# Searching crystals of space group P4/nbm for a crystal with the wanted band gap

The question is which of 12 crystals of space group P4/nbm has a band gap of 3.505 eV, within 0.200 eV. I calculate the band gap with PBEsol in GPAW 26.7.0, one candidate at a time.

The mean nearest-neighbour distance of each candidate is known from earlier calculations and appears in the table below.

\begin{tabular}{lr}
\hline
candidate & mean nearest-neighbour distance (Å) \\
\hline
PtGe4 & 2.59 \\
Ga4Pb & 2.80 \\
PtPb4 & 2.90 \\
LaAl2BiO6 & 2.02 \\
HfSiO4 & 1.76 \\
ZrGeO4 & 1.87 \\
SrAlGaSe4 & 2.53 \\
HfTiO4 & 1.92 \\
HfGeO4 & 1.87 \\
GaInSe2 & 2.68 \\
ZrTiO4 & 1.92 \\
ZnGa4 & 2.63 \\
\hline
\end{tabular}

For crystals of space group P4/nbm, earlier results show the band gap mostly falling as the mean nearest-neighbour distance rises. I use this to pick the next candidate.

The first candidate is SrAlGaSe4, with a band gap of 1.648 eV. The value is too low. Next is LaAl2BiO6, with a smaller mean nearest-neighbour distance of 2.02 Å, and it gives 2.906 eV. A linear estimate places the target at a mean nearest-neighbour distance near 1.78 Å. Among the remaining crystals, HfSiO4 with 1.76 Å is closest. It gives 3.957 eV. The value is too high. Next is ZrGeO4, with a larger mean nearest-neighbour distance of 1.87 Å, and it gives 3.538 eV. It falls within the tolerance, so this crystal is the one, found after four runs.